We are looking for a crystal among 10 crystals of space group Pmc2_1 that contain oxygen whose minimum direct gap is 0.5 eV to within 0.1 eV. The minimum direct gap is calculated for one candidate after another, using r2SCAN in VASP 6.6.1.

For each candidate we already know the mean atomic mass, as the following table shows.

\begin{tabular}{lr}
\hline
candidate & mean atomic mass (u) \\
\hline
InAgSnO4 & 57.9 \\
HgSnH2O4 & 48.2 \\
MgZnO2 & 30.4 \\
NaInSnO4 & 45.8 \\
MgZn3O4 & 35.6 \\
ZnInNO & 52.6 \\
ZnGaNO & 41.3 \\
AlCdNO & 42.3 \\
CdTiO3 & 41.7 \\
HgGeH2O4 & 42.4 \\
\hline
\end{tabular}

A useful guide here comes from earlier results for crystals of space group Pmc2_1 that contain oxygen. In these, a higher mean atomic mass is mostly found together with a smaller minimum direct gap, and we chose candidates accordingly.

The calculation for MgZn3O4, the first candidate, gives 1.8 eV. That lies above the target, so we move to HgSnH2O4, which has a higher mean atomic mass of 48.2 u. The calculation gives 0.7 eV. Drawing a straight line through the last two results, we expect the target near a mean atomic mass of 50.5 u. The closest remaining candidate is ZnInNO (52.6 u), which yields 0.5 eV. This is the crystal we were looking for, so the search ends here after three runs.